**Searching crystals of space group R3m for a target band gap**

We search 10 crystals of space group R3m for a band gap of 1.86 eV, within 0.05 eV, calculating one candidate at a time with GLLB-SC in GPAW. A relaxation with r2SCAN preceded these calculations and fixed the structures.

Each candidate's mean atomic mass is already available, as listed here.

```json
[
  {"candidate": "MgHgS2", "mean atomic mass (u)": 72.3},
  {"candidate": "Ca2TeSe", "mean atomic mass (u)": 71.7},
  {"candidate": "BaPH", "mean atomic mass (u)": 56.4},
  {"candidate": "BeHgS2", "mean atomic mass (u)": 68.4},
  {"candidate": "AlInAsP", "mean atomic mass (u)": 61.9},
  {"candidate": "MgHgSe2", "mean atomic mass (u)": 95.7},
  {"candidate": "BaAsH", "mean atomic mass (u)": 71.1},
  {"candidate": "BaSbH", "mean atomic mass (u)": 86.7},
  {"candidate": "TiSiC2", "mean atomic mass (u)": 25.0},
  {"candidate": "Tl3BiSe3", "mean atomic mass (u)": 151.3}
]
```

Among crystals of space group R3m, a higher mean atomic mass has mostly gone with a smaller band gap in earlier results, and the search uses this.

First comes MgHgSe2, whose band gap is 0.99 eV. This is too low, so a crystal with a lower mean atomic mass is next: BeHgS2, with 68.4 u. It gives 1.85 eV. This crystal is therefore the one sought, and the search ends after two runs.